The task is to determine the share of Ti replaced by V at which the mean nearest-neighbour distance of TiO2 (Pbca) reaches 1.8499 Å, within 0.0020 Å. This is addressed by calculations with PBEsol in the unnamed code. Calculations are available only at the following settings: 0, 37.5, 50, 87.5 and 100 %.

At 100 %, the initial run gives 1.8252 Å. The first run used the setting at one end of the available range, and its result was too low. Only settings on one side therefore remain, and the next run uses 50 %. It gives 1.8409 Å. The linear estimate based on the last two runs is approximately 21 %. The closest setting that can be used is 37.5 %, and it yields 1.8505 Å. The result is close enough to the target, and the search stops after three runs.